Here 16 films that contain antimony are screened for an electron affinity of 4.4 eV, within 0.1 eV. The electron affinity of each candidate is computed separately with HSE06 in VASP 6.6.1. Before these calculations, all structures were relaxed with PBEsol. Earlier calculations provide the band gap of the candidates. The following table summarises them.

| candidate | crystal structure | film | band gap (eV) |
|---|---|---|---|
| Na2Mg2SbAs(110) | Pmma | 6.7 Å | 1.18 |
| Al3Sb2P(110) | Cmc2_1 | 12.5 Å | 1.87 |
| AlGaSbP(11-20) | P3m1 | 4.1 Å | 2.26 |
| Ga5Sb3As2(100) | – | 8 Å, As at the surface | 1.35 |
| Ga2InSb3(100) | Imm2 | 8.8 Å | 1.25 |
| AlGaSbAs(11-20) | R3m | 10.5 Å | 1.13 |
| AlGa2Sb2As(100) | Imm2 | 8.5 Å | 1.22 |
| AlInSbP(11-20) | P3m1 | 8.5 Å | 2.01 |
| InSb(10-10) | wurtzite | 15.9 Å | 1.03 |
| CdSb(001) | Pbca | 17.1 Å | 1.00 |
| SrCd2SbP(11-20) | – | 9 Å, P at the surface | 1.14 |
| Al2GaSb3(11-20) | P3m1 | 6.5 Å | 0.47 |
| Ga2SbP(110) | – | 9 Å, P at the surface | 1.08 |
| AlIn2SbAs2(010) | Imm2 | 6.5 Å | 0.46 |
| Ga3Sb2As(100) | I-4m2 | 6.3 Å | 0.48 |
| Na3Sb(0001) | P6_3/mmc | 14.2 Å | 1.13 |

Within films that contain antimony, earlier results show a trend. Those whose band gap is larger mostly have an electron affinity that is smaller. This trend guides which candidate is taken next.

1. SrCd2SbP(11-20) is calculated first. The result is 2.8 eV.
2. A result that is too low calls for a smaller band gap. The candidate AlIn2SbAs2(010) has 0.46 eV. It yields 4.6 eV.
3. Line through the last two results: band gap ≈ 0.54 eV. Nearest candidate left is Ga3Sb2As(100) at 0.48 eV. It gives 4.5 eV.

The target was 4.4 eV, and this result lies within the tolerance. This crystal is therefore the one that was sought.